**Finding the share of Co replaced by Ru at which FeCo5 (Cm) has a desired lattice parameter a**

To establish the share of Co replaced by Ru at which the lattice parameter a of FeCo5 (Cm) equaled 13.075 Å to within 0.010 Å, a series of SevenNet-l3i5 calculations was run in SevenNet 0.13.0. Only the settings 0, 3.33, 5 and 10 % were available for the calculations.

At 3.33 %, the initial run resulted in 12.905 Å. The result fell short of the target. Since one run could not indicate the direction, a further run followed at 0 %, which gave 12.850 Å. Since the last change led away from the target, we reversed the direction to 10 % and obtained 13.072 Å. This value fell within the tolerance, so the search was concluded after three runs.